### Which of the crystals of space group P3m1 has the desired density?

The aim was to find, among 10 crystals of space group P3m1, a crystal whose density is 6.67 g/cm³ to within 0.20 g/cm³. Each candidate was calculated separately using PBEsol in GPAW 26.7.0. Below, the candidates are listed with their mean atomic mass, known in advance.

```
candidate   mean atomic mass (u)
Ca3SiS                     36.08
NbBC2                      31.93
Ga3AsP2                    57.67
Si5Ge3                     44.79
Al5NiCuPt2                 71.92
HfSi5Ge6                   62.89
HgPbTeS                   141.86
SiPb                      117.64
AlGaBi2                   128.67
CoPtRuSi6                  58.18
```

As a guide, earlier results for crystals of space group P3m1 suggest that a higher mean atomic mass usually goes with a higher density, and candidates are chosen on that basis.

The calculation for Si5Ge3, the first candidate, gives 3.53 g/cm³. The value is too low. Moving to a higher mean atomic mass, the next candidate was AlGaBi2, with 128.67 u, and it gave 6.73 g/cm³. The result agrees with 6.67 g/cm³, which identifies this crystal as the one sought.